The task is to find the biaxial strain in the (001) plane at which the band gap of CsCl (rock salt) reaches 4.734 eV, within 0.008 eV. PBEsol+SOC calculations in Quantum ESPRESSO 7.5 provide the answer. The available runs cover -2, -1, 0, +1 and +2 % and no settings in between.

The search begins at 0 %, which gives 4.830 eV. That lies above the target. One run cannot show which way to move, so the next run goes to +2 % and gives 4.731 eV. This is close enough to 4.734 eV to meet the tolerance, so no further runs follow. Interpolation places exactly 4.734 eV at about +1.94 %.